Finding the biaxial strain in the (010) plane that gives BN (Fmm2) a chosen minimum direct gap

My aim was to find the biaxial strain in the (010) plane for which the minimum direct gap of BN (Fmm2) comes to 4.394 eV with an accuracy of 0.007 eV. I did this with LDA (VWN) in FLEUR. The atomic positions and cell shapes come from a relaxation that I had done before with rev-vdW-DF2. My calculations are limited to the settings -1, -0.5, 0, +0.5 and +1 %.

My first run, at 0 %, gave 4.360 eV.

With the value too low and only one point so far, I needed a second run to see the trend. At -0.5 % I got 4.396 eV.

Since this lies within the tolerance, I took it as the final result and stopped.